Formation energy across crystals of space group Pmm2 that contain molybdenum: finding a match to the target

Here 12 crystals of space group Pmm2 that contain molybdenum are screened for a formation energy of −0.250 eV/atom, with a tolerance of 0.060 eV/atom, by calculating one candidate after the other with PET-OMAD-S in UPET.

For each candidate, the volume per atom is known from previous calculations and is shown below.

| candidate | volume per atom (Å³) |
|---|---|
| Ta2ReMoP4 | 14.634 |
| TaMoN2 | 10.264 |
| TaMoSnC | 17.738 |
| Nb2WMoAs4 | 16.424 |
| TaWMo2N4 | 10.133 |
| ScGa2Mo | 16.602 |
| Zr2WMoSi4Ge4 | 15.414 |
| MoSnPbC | 21.630 |
| TaWMo2As4 | 16.094 |
| HfNb2MoAs4 | 17.239 |
| TaWMo2P4 | 14.460 |
| W5MoN6 | 10.068 |

In earlier results for crystals of space group Pmm2 that contain molybdenum, those with a larger volume per atom have mostly had a higher formation energy as well, and this guides the choice here.

For the first candidate, Nb2WMoAs4, the calculated formation energy is −0.428 eV/atom. The result is too low, so a crystal whose volume per atom is larger comes next. That is TaMoSnC (17.738 Å³), which gives 0.884 eV/atom. Drawing a straight line through the two most recent results suggests a volume per atom near 16.602 Å³, so the next candidate is ScGa2Mo, with 16.602 Å³, which yields −0.229 eV/atom. This is the crystal we were looking for, so the search stops here.